Goal for TeO3 (R-3c): find the strain along [0001] under uniaxial stress that gives a mean nearest-neighbour distance of 1.932 Å, to within 0.001 Å. Runs are done in VASP at the PBEsol level. Runs can be done only at -1.5, 0, +1.5 and +3 %.

Starting at +3 %, the calculation gives 1.942 Å.
Current value too high. As stretching a crystal usually moves its atoms apart, 0 % is the setting to try now. It gives 1.935 Å.
A straight line through the last two runs reaches the target at about -1.3 %. The nearest available setting is -1.5 %, which gives 1.932 Å.
Target reached, and the search ends after three runs.